### How pressure controls the lattice parameter c of CuPt (R-3m)

We look for the pressure that gives CuPt (R-3m) a lattice parameter c of 12.8888 Å, to within 0.0080 Å. Each run is a MACE-MPA-0 calculation in MACE 0.3.16. For this search, the available settings are 0, 1.5, 3 and 6 GPa. Values in between cannot be calculated.

The first run, at 0 GPa, gives 12.9449 Å. Here the result is too high. It is known that pressure usually shortens the lattice parameters. Following this, we try 3 GPa. It yields 12.8642 Å. Draw a straight line through the last two results. It hits the target at about 2.1 GPa. We run the nearest setting, 1.5 GPa, and get 12.9033 Å. Between 1.5 GPa and 3 GPa lies the target, 12.8888 Å. These two settings are neighbours. Yet neither result is within the tolerance. The nearer one is 1.5 GPa, giving 12.9033 Å. Drawing a straight line between them, the target is reached at about 2.1 GPa.